## Tuning the band gap of Zr3HfO8 (Amm2) by biaxial strain in the (001) plane

The task is to locate the biaxial strain in the (001) plane at which Zr3HfO8 (Amm2) reaches a band gap of 6.217 eV, with a tolerance of 0.020 eV. Calculations were done with HSE06@PBE in GPAW. All geometries come from an earlier relaxation with PBE. Runs are available only at -0.75, 0, +0.75 and +1.5 %.

First, at 0 %: 6.148 eV. That is too low, and one run does not show which way to go. A second run at +0.75 % gives 6.007 eV.

The last step went the wrong way, so −0.75 %, on the other side, is next. It gives 6.209 eV. Since this is within tolerance, the search ends after three runs.

Run log, in chronological order:

| strain (%) | band gap (eV) |
|---|---|
| 0 | 6.148 |
| 0.75 | 6.007 |
| −0.75 | 6.209 |